# Adjusting thickness of a film with (11-20) faces to reach a set density of states near the Fermi level for ZrHfN2 (P-6m2)

For ZrHfN2 (P-6m2), the thickness of a film with (11-20) faces giving a density of states near the Fermi level of 0.51 states/eV per atom within 0.01 states/eV per atom is sought by calculation (PBEsol, VASP). Only the following settings are open for runs: 4.7, 6.3, 7.9 and 9.4 Å.

Starting at 4.7 Å, the result is 0.65 states/eV per atom. The starting setting was the end of the available range, and its value was too high. The search can move in one direction only. Next: 6.3 Å, giving 0.58 states/eV per atom. The step was in the right direction but fell short. At 7.9 Å the result is 0.54 states/eV per atom. Same direction, further: run at 9.4 Å, giving 0.51 states/eV per atom. That meets the target 0.51 states/eV per atom within tolerance. Search stopped after four runs.

Each of the runs above appears in the following table, earliest first.

| thickness (Å) | DOS within 0.2 eV of the Fermi level (states/eV per atom) |
|---|---|
| 4.7 | 0.65 |
| 6.3 | 0.58 |
| 7.9 | 0.54 |
| 9.4 | 0.51 |